Target: a minimum direct gap of 1.29 eV for Zn6WTeN8 (Pm), within 0.01 eV. I vary the strain along [001] under uniaxial stress and calculate with PBEsol, using VASP. Only -2.4, -1.2, 0, +1.2 and +2.4 % can be computed, so I stay with those.

At 0 % the result is 1.34 eV. Too high, direction unknown. I try -2.4 % and get 1.41 eV. A straight line through the last two runs reaches the target at about +1.7 %. The nearest setting available is +1.2 %, which gives 1.30 eV. This is close enough to 1.29 eV. The search ends after three runs.